**Searching crystals of space group R3 for a wanted net spin moment per atom**

We search 10 crystals of space group R3 for one with a net spin moment per atom of 1.183 μB, allowing 0.030 μB either way. Each candidate is calculated on its own, with LAK in VASP. Keep in mind that the structures were first relaxed with PBEsol, and only then were the values calculated with another method.

Earlier calculations give us the density of states near the Fermi level of every candidate, listed here:

```
candidate   DOS within 0.2 eV of the Fermi level (states/eV per atom)
Cr2AlCuSe6                                                      0.437
Co3RuSi4                                                        0.286
MnFeBi2O6                                                       0.421
Ti2CoNiO6                                                       0.688
MnCr3Si4                                                        0.480
ScFe2BiO6                                                       0.429
Co3Ni3Pd                                                        0.836
NbCr2AlTe6                                                      0.265
Co3PdPt3                                                        0.563
NbCr2AlSe6                                                      0.242
```

For crystals of space group R3, a higher density of states near the Fermi level mostly goes with a larger net spin moment per atom, as earlier results show. That helps us decide which candidate to try.

For Co3PdPt3, the first one we try, the net spin moment per atom is 1.069 μB. That is too low, so next we try a crystal with a higher density of states near the Fermi level: Ti2CoNiO6, whose density of states near the Fermi level is 0.688 states/eV per atom. It gives 0.500 μB. This time the rule of thumb did not work: the result for Ti2CoNiO6 moved away from the target. Other things besides the density of states near the Fermi level matter, and the search goes on. To bring the value up, we go to a crystal with a higher density of states near the Fermi level: Co3Ni3Pd, at 0.836 states/eV per atom. This gives 1.169 μB. So this is the crystal we were looking for, and the search stops here after three runs.